Calculations with PBEsol in the unnamed plane-wave code were run on 11 crystals that contain antimony, one at a time, to find one whose maximum zone-centre phonon frequency without LO shift reached 204.9 cm⁻¹ within 8.0 cm⁻¹. Values of volume per atom from earlier calculations, one per candidate:

| candidate | structure | volume per atom (Å³) |
|---|---|---|
| Al2GaInSb4 | Pmm2 | 30.250 |
| GaInSb2 | R3m | 31.573 |
| Sb2O3 | P-3m1 | 13.937 |
| Ga4SbP3 | R3m | 22.068 |
| NiSb2 | Pnnm | 20.638 |
| Al2GaInSb4 | R3m | 30.317 |
| Mo2SbP | P-6m2 | 16.465 |
| Ga2InSbAs2 | Imm2 | 26.277 |
| Lu3YNi4Sb4 | P-43m | 19.874 |
| Ga2InSb3 | I-4m2 | 30.516 |
| Al4GaSbAs4 | R3m | 23.941 |

For crystals that contain antimony, earlier results showed volume per atom and maximum zone-centre phonon frequency without LO shift moving in opposite directions: where the volume per atom was larger, the maximum zone-centre phonon frequency without LO shift was mostly lower. The candidates were chosen accordingly.

Started with Sb2O3, which gave 440.8 cm⁻¹.

Result too high. Moved to a larger volume per atom with Ga2InSb3 (30.516 Å³): 208.1 cm⁻¹.

The value fell within the tolerance, so the search ended with this crystal.